Our question concerns Mg2ZnO3 (P-3m1): which strain along [0001] under uniaxial stress yields a volume per atom of 9.724 Å³ within 0.010 Å³? We proceed by running PBE calculations in VASP. Since calculations could be done at -3.6, -2.4, -1.2 and 0 % only, the question must be answered among these values.

We begin at 0 % and obtain 9.788 Å³. Because stretching a crystal usually gives it more volume and the current value is too high, the search moves to -1.2 %. The result there is 9.718 Å³. This lies within the tolerance, so 9.724 Å³ counts as reached after two runs in total.